## Locating a target mean nearest-neighbour distance for TiCrN2 (P-3m1) by scanning the biaxial strain in the (0001) plane

Using UPET at the PET-OMat-S level, we search for the biaxial strain in the (0001) plane that brings the mean nearest-neighbour distance of TiCrN2 (P-3m1) to 2.0721 Å within 0.0009 Å. Within this study, simulations are restricted to -1, -0.5, 0, +0.5 and +1 %.

At 0 %, the initial calculation yields 2.0812 Å. Because stretching a crystal usually moves its atoms apart, a result that is too high points to −1 % as the next setting. This run gives 2.0726 Å. Agreement with the target of 2.0721 Å is within the tolerance, which concludes the search after two runs.